Tuning the transverse strain of BaZrHfPbO6 (Pmmm) by strain along [010] under uniaxial stress

Looking for the strain along [010] under uniaxial stress that gives BaZrHfPbO6 (Pmmm) a transverse strain of 0.31 % (within 0.06 %). Using MACE-MPA-0+D3(BJ) in MACE 0.3.16. The available settings are -2, -1, +1 and +2 %. Nothing in between can be run.

First run at +2 %: -0.55 %.
Value too low at this point. A crystal that is stretched in one direction usually shrinks across it, so we try -1 % next. The run gives 0.29 %.
This meets the target of 0.31 %. Done after two runs.